Calculations with PET-OMAD-S in UPET are used to track down the biaxial strain in the (100) plane at which the mean nearest-neighbour distance of Si3Ge3PbC (Pmm2) comes to 2.213 Å, allowing a margin of 0.001 Å. Runs are available at -1, 0, +1 and +2 % and at no other settings.

To begin with, a run at 0 % gives 2.220 Å.

So far the result is too high. Physics offers a guide here: stretching a crystal usually moves its atoms apart. Following that hint, the next run uses -1 % and yields 2.213 Å.

This is within the tolerance of the target value, so no further runs are needed.